A target ionisation energy sought within films with (001) faces

The question addressed here is which of 11 films with (001) faces reaches an ionisation energy of 7.1 eV, with a tolerance of 0.1 eV. It is answered by calculating the ionisation energy with PBEsol in VASP 6.6.1, candidate by candidate. Previous calculations give the following values of the mean nearest-neighbour distance for the candidates.

```
candidate        crystal structure    film  mean nearest-neighbour distance (Å)
PbO2(001)                   rutile   5.1 Å                               2.0513
ScN(001)                 rock salt   4.5 Å                               2.1185
ZnSb2O6(001)              P4_2/mnm  14.0 Å                               1.9693
CaMoO4(001)                 I4_1/a  11.3 Å                               1.8751
LiF(001)                 rock salt   4.0 Å                               1.9769
BeO(001)                  P4_2/mnm  12.1 Å                               1.5915
ZnP2(001)                 P4_32_12  18.4 Å                               2.2235
Al2Ga2SiO8(001)               C2/m  14.9 Å                               1.8003
PbTe(001)                rock salt  16.1 Å                               3.1138
Na5Br2Cl3(001)                C2/m  12.8 Å                               2.7610
CsBr(001)                rock salt  14.4 Å                               3.5627
```

In earlier results for films with (001) faces, those with a larger mean nearest-neighbour distance have, for the most part, a lower ionisation energy. The selection of candidates takes this into account.

The search begins with CsBr(001), for which the calculated ionisation energy is 5.7 eV.

With the value too low, Na5Br2Cl3(001) is chosen next for its smaller mean nearest-neighbour distance of 2.7610 Å. The calculation returns 6.6 eV.

Linear estimation from the two latest results points to a mean nearest-neighbour distance near 2.3156 Å. The remaining candidate closest to this is ZnP2(001) (2.2235 Å), for which the result is 5.0 eV.

Contrary to expectation, ZnP2(001) gives a value further from the target. The mean nearest-neighbour distance is evidently not the only factor, and the search proceeds. With the value too low, BeO(001) is chosen next for its smaller mean nearest-neighbour distance of 1.5915 Å. The calculation returns 7.0 eV.

The result is within the tolerance, and the search ends with this crystal.